Using LDA in PySCF 2.15.1, candidates from 10 crystals with the wurtzite structure are calculated one after another until one has a band gap of 2.216 eV, within 0.200 eV. The geometries come from an earlier relaxation with r2SCAN.

The mean atomic mass of each candidate is already known:

<table>
<tr><th>candidate</th><th>mean atomic mass (u)</th></tr>
<tr><td>InAs</td><td>94.87</td></tr>
<tr><td>ZnTe</td><td>96.49</td></tr>
<tr><td>BN</td><td>12.41</td></tr>
<tr><td>LiF</td><td>12.97</td></tr>
<tr><td>GaSb</td><td>95.74</td></tr>
<tr><td>GaP</td><td>50.35</td></tr>
<tr><td>ZnS</td><td>48.72</td></tr>
<tr><td>CdTe</td><td>120.00</td></tr>
<tr><td>HgSe</td><td>139.78</td></tr>
<tr><td>InP</td><td>72.90</td></tr>
</table>

Among crystals with the wurtzite structure, a higher mean atomic mass has mostly gone with a smaller band gap in earlier results, and the choice follows this.

Calculated first, GaP has a band gap of 1.193 eV. Too low. Next comes LiF, with a lower mean atomic mass of 12.97 u, giving 7.547 eV. On a straight line through the last two points, the target lies near a mean atomic mass of 44.33 u. ZnS (48.72 u) is nearest and yields 1.922 eV. No match found. The expected mean atomic mass runs from 12.97 u to 48.72 u, based on the results so far and the search rule. No untried candidate lies in this interval. The nearest result was that of ZnS, at 1.922 eV.